**Searching crystals of space group R3m that contain sulfur for a chosen longitudinal speed of sound**

The aim is to find, among 11 crystals of space group R3m that contain sulfur, one with a longitudinal speed of sound of 4.219 km/s, within 0.040 km/s. Candidates are calculated one after another with PBE in GPAW. The mean atomic mass is already known for every candidate:

| candidate | mean atomic mass (u) |
|---|---|
| MgCdS2 | 50 |
| ZnHgS2 | 83 |
| ZnHgTeS | 106 |
| GeSnS2 | 64 |
| Cu3AgSO | 58 |
| Cd2TeS | 96 |
| ZnHgSeS | 94 |
| Zn2TeS | 73 |
| Ge4Te3S | 88 |
| GeS | 52 |
| NaScTeS | 57 |

Among crystals of space group R3m that contain sulfur, a higher mean atomic mass mostly goes with a lower longitudinal speed of sound, according to earlier results. The search uses this as a guide. The first candidate is ZnHgTeS. Its longitudinal speed of sound comes out as 3.388 km/s. That is too low, so the next candidate has a lower mean atomic mass: Zn2TeS, with 73 u. It gives 4.215 km/s. That matches the target of 4.219 km/s, so this is the crystal sought. The search stops here.